Selection of a crystal with a target minimum direct gap from crystals of space group R3m

The aim is to identify which of 9 crystals of space group R3m has a minimum direct gap of 1.79 eV within 0.06 eV. Candidates are calculated one after another with SCAN in VASP. These calculations were performed on structures that had already been relaxed at the rev-vdW-DF2 level.

Known values of the mean atomic mass for the candidates are collected in the table below.

```json
[
  {"candidate": "GeSb2Te3Se", "mean atomic mass (u)": 111},
  {"candidate": "MoSe2", "mean atomic mass (u)": 85},
  {"candidate": "Ge2Bi2Te5", "mean atomic mass (u)": 133},
  {"candidate": "Bi2Te2Se", "mean atomic mass (u)": 150},
  {"candidate": "Ge2As2Te4S", "mean atomic mass (u)": 93},
  {"candidate": "WS2", "mean atomic mass (u)": 83},
  {"candidate": "MoS2", "mean atomic mass (u)": 53},
  {"candidate": "SnPbTeS", "mean atomic mass (u)": 121},
  {"candidate": "MoTe2", "mean atomic mass (u)": 117}
]
```

Earlier results for crystals of space group R3m show that those with a higher mean atomic mass mostly have a smaller minimum direct gap. This is used to guide the choice of candidates.

The calculation of Bi2Te2Se is carried out first and gives 0.42 eV.

This result is below the target, so a crystal with a lower mean atomic mass is taken next: Ge2As2Te4S, whose mean atomic mass is 93 u. It gives 0.52 eV.

The last result falls short of the target. A candidate with a lower mean atomic mass is therefore calculated: MoS2 (53 u), which yields 1.82 eV.

The search ends here, since this crystal reaches the target of 1.79 eV within the tolerance after three runs.